At what biaxial strain in the (001) plane does the mean nearest-neighbour distance of Zr2Ti2NbN5 (C2/m) reach 2.1501 Å, within 0.0009 Å? We answer this with rev-vdW-DF2 calculations in CP2K 2026.2. Runs are limited to -3, -2, -1 and 0 %, and no intermediate settings are available.

The first run, at 0 %, gives 2.1562 Å.

Physically, stretching a crystal usually moves its atoms apart. As the value so far is too high, the next run was made with −1 %, which yields 2.1525 Å.

A linear estimate from the last two results places the target near −1.6 %. We therefore run at −2 %, the closest available setting, and obtain 2.1482 Å.

Between the neighbouring settings −2 % and −1 % the result passes the target of 2.1501 Å, but neither of them falls within the tolerance. Of the two, −2 % comes closest, with 2.1482 Å. Interpolating linearly, the target would be reached at about −1.6 %.